Which pressure brings PtRu (WC type) to the wanted lattice parameter a?

The task is to find the pressure that brings the lattice parameter a of PtRu (WC type) to 2.744 Å, within 0.001 Å. Calculations with rev-vdW-DF2 in CP2K 2026.2 answer it. We restrict the search to 0, 2, 4, 6 and 8 GPa, since the setup allows runs at these settings only.

At 6 GPa, the first calculation yields 2.750 Å. The last run leaves the value too high. It is known that pressure usually shortens the lattice parameters. Accordingly, the next run takes 8 GPa, giving 2.744 Å. That meets the tolerance, and the search for 2.744 Å ends here.